I wanted one of 13 crystals of space group Cm that contain sulfur with a minimum direct gap of 1.13 eV, within 0.06 eV. The candidates were calculated one by one with r2SCAN in VASP.

Here is the volume per atom for each candidate, taken from earlier calculations:

```
candidate,volume per atom (Å³)
ZnCd5SeS5,24.9
Ge2Bi2Te3S2,31.8
ZnBeTeS,20.8
BaAg2GeSe3S,26.1
Zn4Te3S,26.2
Ge5Te3SeS,25.8
Zn4TeSeS2,22.5
Cd3Se2S,27.7
Mg5SeS4,23.3
GeBi2Te2S2,31.7
Ge2TeS,24.8
Cd6Se5S,28.3
NaLiY2S4,21.4
```

Among crystals of space group Cm that contain sulfur, the earlier data show volume per atom and minimum direct gap mostly moving in opposite directions: a larger volume per atom usually means a smaller minimum direct gap. The choice of candidates follows that.

The first candidate is Ge2Bi2Te3S2, and its minimum direct gap comes out at 0.81 eV. Since the result is below the target, I picked a crystal with a smaller volume per atom, GeBi2Te2S2 with 31.7 Å³, and got 0.45 eV. GeBi2Te2S2 went in the opposite direction to what the volume per atom suggested, so the volume per atom is only a rough guide. Since the result is below the target, I picked a crystal with a smaller volume per atom, Cd3Se2S with 27.7 Å³, and got 1.16 eV. This one meets the target of 1.13 eV, so the search ends here after three runs.